At which thickness of a film with (100) faces does the mean nearest-neighbour distance of PtRu (Pmn2_1) reach 2.568 Å, within 0.004 Å? Calculations with r2SCAN in VASP 6.6.1 answer this. Values are available at 4.1, 5.4, 6.8 and 8.2 Å. Other settings have no entries.

The first run, at 5.4 Å, gives 2.535 Å. This is too low. One run does not show which way to go, so a second run is made at 4.1 Å. It gives 2.470 Å.

The last step went the wrong way. The next run is at 8.2 Å, on the other side. It gives 2.578 Å. The results at 5.4 Å and 8.2 Å bracket the target. We run at 6.8 Å, which lies between them, and get 2.567 Å. The target is met within the tolerance. The search ends after four runs.